### Finding the biaxial strain in the (001) plane at which Cu3SbTe4 (I-42m) has a given volume per atom

Exercise: at which biaxial strain in the (001) plane does the volume per atom of Cu3SbTe4 (I-42m) reach 28.960 Å³, within 0.020 Å³? We answer this with calculations using PET-OMat-S in UPET. Calculations are available only at 0, +1, +2 and +3 %.

First, a run at 0 %. This gives 28.564 Å³. We have a value that is too low. It is known that stretching a crystal usually gives it more volume. This points to +2 % as the next setting. That run gives 28.818 Å³.

A linear estimate from the last two runs gives about +3.1 %. The nearest available setting is +3 %. There we get 28.973 Å³. With 28.973 Å³, the run at +3 % meets the target. The search is over after three runs.